## Crystals of three elements: selection by band gap

Using r2SCAN0 in VASP, the band gap is calculated for candidates from a set of 12 crystals of three elements, one after another, until one reaches 1.58 eV within 0.20 eV. The following table summarizes the volume per atom of the candidates, as obtained in earlier calculations.

<table>
<tr><th>candidate</th><th>structure</th><th>volume per atom (Å³)</th></tr>
<tr><td>SrSiO3</td><td>cubic perovskite</td><td>9.6</td></tr>
<tr><td>Sc3AlN4</td><td>P-43m</td><td>13.3</td></tr>
<tr><td>NaScS2</td><td>R-3m</td><td>19.9</td></tr>
<tr><td>ScRhTe</td><td>half-Heusler</td><td>20.3</td></tr>
<tr><td>ScAlN2</td><td>P-4m2</td><td>12.3</td></tr>
<tr><td>ScRhS</td><td>half-Heusler</td><td>16.8</td></tr>
<tr><td>CsNa2Bi</td><td>Heusler</td><td>33.7</td></tr>
<tr><td>GaInAs2</td><td>P3m1</td><td>25.1</td></tr>
<tr><td>InAgSe2</td><td>I-42d</td><td>27.8</td></tr>
<tr><td>CuBSe2</td><td>I-42d</td><td>16.8</td></tr>
<tr><td>ScAl3N4</td><td>P-43m</td><td>11.2</td></tr>
<tr><td>CsNa2As</td><td>Heusler</td><td>28.1</td></tr>
</table>

Earlier results for crystals of three elements show that those with a larger volume per atom mostly have a smaller band gap. This guides the choice of candidates. The calculation for NaScS2, the first candidate, gives 3.71 eV. The value exceeds the target. The next choice is CsNa2As, which has a larger volume per atom of 28.1 Å³, and the calculation gives 2.32 eV. A linear estimate from the last two results suggests a volume per atom of roughly 32.5 Å³. The closest remaining candidate is CsNa2Bi (33.7 Å³), which yields 1.59 eV. This is close enough to the target of 1.58 eV, and the search among the crystals ends here.